At which strain along [100] under uniaxial stress does the volume per atom of Si4GeSnN8 (Pm) reach 11.96 Å³, within 0.01 Å³? This is determined here through PBE calculations in VASP 6.6.1. Calculations are available only at the following settings: -2.4, -1.2, 0, +1.2 and +2.4 %.

The first run, at 0 %, gives 11.88 Å³.

At this stage the result is too low. It is known that stretching a crystal usually gives it more volume. The search therefore moves to +2.4 %, where the value is 12.02 Å³.

The straight line through the previous two results meets the target at about +1.4 %. Taking the nearest available setting, +1.2 %, the value obtained is 11.96 Å³.

This meets the target within the tolerance. The search concludes after three runs.